We search among 9 crystals that contain indium for a crystal with a minimum optical phonon frequency of 88 cm⁻¹, within 4 cm⁻¹. We calculate the minimum optical phonon frequency for one candidate at a time with MACE-MPA-0 in MACE. For each candidate, the bulk modulus is known from earlier calculations, as the following table shows.

```
candidate    structure  bulk modulus (GPa)
In2NiAg           P2/m               73.13
AgInTe2            R3m               34.31
TaInSi2O8        I-4m2              212.87
In4Te2SeS           Pm               15.82
Al5InAs5P           Cm               78.36
InAgO2            R-3m               96.50
In6As5P             Pm               55.40
AlInFe2Co4        R-3m              190.09
AlIn2BSbAs3         Cm               54.40
```

For crystals that contain indium, a higher bulk modulus mostly goes with a higher minimum optical phonon frequency in earlier results. We use this trend to choose the next candidate. For In4Te2SeS, the first candidate, the calculation gives 32 cm⁻¹. The result lies below the target, which points to InAgO2 with its higher bulk modulus of 96.50 GPa. It yields 74 cm⁻¹. The value falls short of the target. We therefore choose AlInFe2Co4, whose bulk modulus is higher at 190.09 GPa, and obtain 120 cm⁻¹. The search ends here without a match. Taken together with the rule that guides the search, the results so far place the wanted crystal at a bulk modulus between 96.50 GPa and 190.09 GPa, yet none of the untried candidates lies in that range. The closest result is that of InAgO2, with 74 cm⁻¹.